Among 10 films that contain phosphorus, a crystal is sought whose band gap is 2.599 eV, within 0.050 eV. Each candidate is calculated in turn with HSE06, using VASP. Earlier calculations give the mean nearest-neighbour distance of each candidate, listed below.

```
candidate           crystal structure    film  mean nearest-neighbour distance (Å)
AlGa2As2P(010)                   Imm2  17.8 Å                                 2.39
Al4GaAsP4(010)                     Cm   7.8 Å                                 2.34
Ga2In3P5(100)                   I-4m2   8.0 Å                                 2.43
SrZn2P2(11-20)                  P-3m1   6.1 Å                                 2.52
AlInP2(110)                     I-42d   6.0 Å                                 2.38
Al2AsP(100)                    Pmn2_1   3.9 Å                                 2.32
AlBPN(11-20)                     P3m1   7.9 Å                                 1.70
Al4Sb2AsP(010)                     Cm   8.3 Å                                 2.45
KZnP(11-20)                  P6_3/mmc   4.0 Å                                 2.53
Al3Ga3Sb2As3P(010)                 Cm  12.3 Å                                 2.45
```

Previous calculations on films that contain phosphorus show a tendency for the band gap to be smaller when the mean nearest-neighbour distance is larger, and this informs the selection.

The search begins with AlInP2(110). Its band gap is calculated as 1.404 eV. Since the result is too low, AlBPN(11-20) is chosen next for its smaller mean nearest-neighbour distance of 1.70 Å. The result is 2.597 eV. The crystal therefore meets the requirement, and the search stops after two runs.